## Screening films that contain sulfur for a given ionisation energy

We have 11 films that contain sulfur and want one with an ionisation energy of 4.574 eV, give or take 0.100 eV. The ionisation energy is calculated with WC, using SIESTA 5.4.2, for one crystal at a time. From earlier calculations we already know the mean nearest-neighbour distance of every candidate. These values are collected in the following table.

| candidate | crystal structure | film | mean nearest-neighbour distance (Å) |
|---|---|---|---|
| SnS2(110) | I-42d | 7.8 Å | 2.3708 |
| RbKS(111) | – | 9 Å, K at the surface | 3.3021 |
| Cd3Se2S(10-10) | – | 11 Å, S at the surface | 2.5424 |
| HgS(10-10) | wurtzite | 7.2 Å | 2.4854 |
| Cd4PbS5(010) | C2/m | 7.8 Å | 2.5644 |
| CuInS2(110) | I-42d | 3.9 Å | 2.3101 |
| Rb2S(111) | – | 9 Å, Rb at the surface | 3.3129 |
| SnPbTeS(11-20) | R3m | 4.3 Å | 2.7518 |
| RbNaS(111) | – | 9 Å, Na at the surface | 3.2756 |
| SnPbSeS(11-20) | R3m | 6.3 Å | 2.6797 |
| KAuS(100) | Cmcm | 6.3 Å | 2.6003 |

The search is guided by a trend seen in earlier results for films that contain sulfur, where a larger mean nearest-neighbour distance mostly goes with a lower ionisation energy.

We start with RbKS(111). Its ionisation energy is 2.894 eV.

To bring the result up, we pick a crystal with a smaller mean nearest-neighbour distance, namely SnPbTeS(11-20) at 2.7518 Å. The calculation gives 4.658 eV.

That is within the tolerance, so this crystal is the one we wanted.